For ZnAg6Sn (Pmm2), the pressure is sought at which the volume per atom comes to 17.085 Å³ (within 0.060 Å³). The runs use PBEsol in VASP. The accessible settings are limited to 0, 2.5, 5 and 10 GPa.

A first run at 5 GPa yields 16.362 Å³. 2.5 GPa is chosen next, because the value is too low and pressure lowers the volume per atom. It gives 16.690 Å³. Drawing a straight line through the last two results puts the target near -0.5 GPa. The run at 0 GPa, the nearest setting, gives 17.062 Å³. The target 17.085 Å³ is met within the tolerance, and the search ends.